The target is a minimum direct gap of 2.550 eV for YNbO4 (P2_1/c), with a tolerance of 0.005 eV. We vary the biaxial strain in the (001) plane and calculate each setting with r2SCAN in VASP. The choice is limited to -1.2, 0, +1.2 and +2.4 %. Runs at other settings are not possible.

At +2.4 %, the first calculation gives 2.638 eV. Because the first run already sat at the end of the range and came out too high, every remaining setting lies on one side of it. We therefore continued with 0 % and obtained 2.577 eV.

A straight line through the last two runs reaches the target at about -1.1 %. The nearest available setting is -1.2 %, which gives 2.547 eV. With this result inside the tolerance, the search is complete. It took three runs in total.